Using PBE in VASP, we search 10 crystals of three elements for one with a volume per atom of 27.8 Å³, allowing a deviation of 0.7 Å³. Candidates are calculated one at a time.

The table below lists the mean atomic mass of each candidate, which is already known.

```
candidate	structure	mean atomic mass (u)
WHCl6	R-3m	49.7
Sn5P2S2	P6/mmm	80.0
SrAlH3	cubic perovskite	23.5
CsPbCl3	P4mm	89.3
Mg4BrO3	P-43m	28.1
Ga4Sb3P	Pmm2	84.4
TmOsH	P6/mmm	120.1
Ca2Ge2N	P3m1	47.9
Si2BO3	P4mm	19.2
VBe2P3	P-3m1	27.0
```

For crystals of three elements, a higher mean atomic mass has mostly gone together with a larger volume per atom in earlier results, and this helps us decide which candidate to try.

1. The search starts with Ca2Ge2N, which gives 20.6 Å³.
2. That is too low. Moving to a higher mean atomic mass, we take Sn5P2S2, whose mean atomic mass is 80.0 u. Its result is 23.6 Å³.
3. The value lies below the target. We therefore choose a crystal with a higher mean atomic mass, namely CsPbCl3 (89.3 u), which gives 37.7 Å³.
4. From a linear estimate, a mean atomic mass of about 82.8 u should hit the target. Of the remaining crystals, Ga4Sb3P is closest at 84.4 u, and its result is 27.5 Å³.

This result meets the tolerance, so this crystal is the one we wanted.